Target: a mean nearest-neighbour distance of 2.2290 Å, within 0.0200 Å, among 11 crystals of space group Ibam. Candidates are computed in turn with r2SCAN+rVV10 in VASP 6.6.1.

Below, the mean atomic mass of each candidate, known in advance.

\begin{tabular}{lr}
\hline
candidate & mean atomic mass (u) \\
\hline
SnSe2 & 92.2 \\
SnS2 & 60.9 \\
SiSe2 & 62.0 \\
SiS2 & 30.7 \\
CdCl2 & 61.1 \\
SiTe2 & 94.4 \\
GeS2 & 45.6 \\
BeCl2 & 26.6 \\
GeTe & 100.1 \\
GeSe2 & 76.9 \\
BeBr2 & 56.3 \\
\hline
\end{tabular}

The choice is guided by earlier results for crystals of space group Ibam: a higher mean atomic mass has mostly come with a larger mean nearest-neighbour distance.

Starting with SiTe2, the calculated mean nearest-neighbour distance is 2.5271 Å. To come down, the next choice is SnS2, whose mean atomic mass of 60.9 u is lower. It gives 2.4188 Å. The result is too high. Next comes GeS2, whose mean atomic mass is lower (45.6 u). It gives 2.2280 Å. This crystal fits the target, so the search stops here.